Calculations with PET-OMAD-S, run in UPET, are used here to find the biaxial strain in the (001) plane that brings the maximum zone-centre phonon frequency without LO shift of GaCuTe2 (I-42d) to 200.4 cm⁻¹ within 0.5 cm⁻¹. The search is confined to -1.6, -0.8, 0, +0.8 and +1.6 %, as these are the only settings at which runs can be made.

A first calculation is made at -1.6 %. It returns 207.9 cm⁻¹. With the first run at a limit of the range and its value too high, the remaining candidates all lie on one side. Trying 0 % next gives 201.5 cm⁻¹.

The last step went the right way but not far enough, so the next run goes further, to +0.8 %. It gives 200.2 cm⁻¹. This lands close enough to the target of 200.4 cm⁻¹, and the search stops there.